The mean nearest-neighbour distance of 11 crystals of space group P6_3mc that contain selenium is calculated one by one with r2SCAN (VASP 6.6.1) until one reaches 2.4877 Å within 0.0100 Å. Candidates with their known mean atomic mass:

| candidate | mean atomic mass (u) |
|---|---|
| Zn3SeS2 | 57 |
| MgHgSe2 | 96 |
| Hg3TeSe2 | 148 |
| CdPbSeS | 108 |
| CuSeCN | 42 |
| Mg3TeSe2 | 60 |
| MgZnSe2 | 62 |
| Na6ZnSe3S | 43 |
| Cd3TeSe2 | 104 |
| SrSnSe3 | 89 |
| Zn3TeSe2 | 80 |

For crystals of space group P6_3mc that contain selenium, earlier results give a trend: where the mean atomic mass is higher, the mean nearest-neighbour distance is mostly larger. The choice of candidates follows this.

First candidate: Hg3TeSe2. Mean nearest-neighbour distance: 2.7088 Å. Too high, so the search moves to a lower mean atomic mass. CdPbSeS, with 108 u, gives 2.6693 Å. Above target. The next candidate, MgHgSe2, has a lower mean atomic mass of 96 u and returns 2.6063 Å. Linear estimate puts the mean atomic mass at about 73 u, so Zn3TeSe2 (80 u) is next. It gives 2.4843 Å. This crystal fits. No further candidates checked.